We are looking for a crystal among 15 crystals that contain aluminium with an effective electron mass of 0.339 mₑ, give or take 0.020 mₑ. Each candidate is calculated in turn with r2SCAN in VASP. Here is the band gap of each candidate, taken from earlier calculations.

```
candidate    structure  band gap (eV)
InAlN2          Pmc2_1          1.798
KAlC2O6            R-3          5.366
ScAl2GaN4       P4/mmm          1.231
AlCuSeS            P-4          1.937
YAlGa2N4          C2/m          1.962
Al2InAsP2         P3m1          1.704
ScAl3Ga4N8          Pm          3.197
Al5GaSb5As        Pmm2          1.034
LuAlO3            Imma          5.175
AlGaIn2P4           Cm          1.652
AlGa3Cd2S8          C2          2.857
Al2Se3              R3          1.578
Al3Ga3Sb5As       P3m1          0.373
YScAl2O6         P-3m1          4.662
Al4CdAs4S          R3m          1.956
```

Earlier results for crystals that contain aluminium show that those with a larger band gap mostly have a larger effective electron mass. We use that to pick the next candidate.

The first candidate is Al3Ga3Sb5As, and its effective electron mass comes out as 0.146 mₑ. To bring the value up, we choose a crystal with a larger band gap, namely ScAl2GaN4 (1.231 eV). The result is 0.281 mₑ. A linear estimate based on the last two results lands at a band gap of about 1.600 eV. The nearest remaining candidate, Al2Se3 (1.578 eV), gives 0.206 mₑ. The result for Al2Se3 went the wrong way, so the band gap alone does not decide it. We continue with the search. To bring the value up, we choose a crystal with a larger band gap, namely YAlGa2N4 (1.962 eV). The result is 0.380 mₑ. From the last two results, a straight line suggests a band gap of about 1.872 eV. Among the remaining crystals, AlCuSeS with 1.937 eV is closest. It gives 0.195 mₑ. Since that falls short, we go for a larger band gap. Al4CdAs4S, with a band gap of 1.956 eV, gives 0.342 mₑ. So this crystal matches within the tolerance, and the search stops here.